### Mean nearest-neighbour distance of CuAuSn2 (P-3m1) as a function of strain along [0001] under uniaxial stress

The search described here concerns the strain along [0001] under uniaxial stress at which the mean nearest-neighbour distance of CuAuSn2 (P-3m1) attains 2.7070 Å, allowing a deviation of 0.0040 Å. It relies on calculations with PBEsol, run in GPAW. The set of permitted settings comprises -3, -1.5, 0, +1.5 and +3 % and nothing beyond these.

An initial calculation at 0 % yields 2.6708 Å. The result so far is too low. The relation that stretching a crystal usually moves its atoms apart determines the side on which the search continues, and the calculation at +1.5 % yields 2.6897 Å. The last two runs, joined by a straight line, indicate the target at roughly +2.9 %. The closest setting that can be used is +3 %, where the result is 2.7083 Å. The target of 2.7070 Å is met at +3 %, where the result is 2.7083 Å. In all, three runs were made.